Which of 9 crystals that contain cobalt has a density of 8.2 g/cm³, within 0.1 g/cm³? I calculate the density with PET-OMat-S in UPET, one candidate at a time. I already have the mean atomic mass for every candidate, as listed here.

| candidate | structure | mean atomic mass (u) |
|---|---|---|
| CoPd | P3m1 | 82.7 |
| CoCu4 | I4/m | 62.6 |
| Mn3CoNiPd | P4mm | 64.8 |
| FeCoSi2 | P2_1 | 42.7 |
| Fe7Co | Pmmm | 56.2 |
| Fe4Co3Pd | Cmmm | 63.3 |
| Co3Ni5B4 | Amm2 | 42.8 |
| Co10NiRh5 | Pm | 72.7 |
| CoNi2Ru | C2/m | 69.3 |

My choice was guided by earlier results for crystals that contain cobalt. In these, a higher mean atomic mass mostly comes with a higher density. I start with Co10NiRh5, whose density comes out at 10.1 g/cm³. To bring the value down, I pick Fe7Co, with a lower mean atomic mass (56.2 u), and get 8.8 g/cm³. Too high, so next comes Co3Ni5B4 with a lower mean atomic mass of 42.8 u, giving 8.2 g/cm³. With this result, the search is complete. This is the crystal I was after.